Goal: find the share of Se replaced by I at which MgSe (zinc blende) has a distance to the site's neighbours of 2.92 Å, give or take 0.02 Å. Method: PBEsol in VASP. The runs are limited to the following settings: 0, 3.7, 6.25 and 12.5 %.

At 0 % the result is 2.57 Å.

First run: an extreme setting, and the value is too low. There is nothing further out in that direction, so the search moves the other way. 6.25 % gives 2.98 Å.

The target lies between the results at 0 % and 6.25 %, so next is 3.7 %, between them. It gives 2.91 Å.

Good enough. The search ends here, after three runs in total.

For reference, these are all the runs from this search, in the order they were carried out.

```
share replaced (%)  mean distance to neighbours (Å)
0                                              2.57
6.25                                           2.98
3.7                                            2.91
```